The density of TiRu (CsCl type) is to be brought to 8.33 g/cm³, within 0.02 g/cm³, by choosing the biaxial strain in the (110) plane. Calculations use PBE in CP2K. Only the settings -1.6, -0.8, 0, +0.8 and +1.6 % are available for calculation.

The search starts at 0 %, which gives 8.41 g/cm³. The last result was too high. The relevant physical fact is that stretching a crystal usually lowers its density. Accordingly, +1.6 % was chosen next. This run gave 8.26 g/cm³. A linear estimate from the last two runs places the target near +0.85 %. The run at +0.8 %, the nearest available setting, gives 8.34 g/cm³. The target is met within the tolerance. The search ends with this run.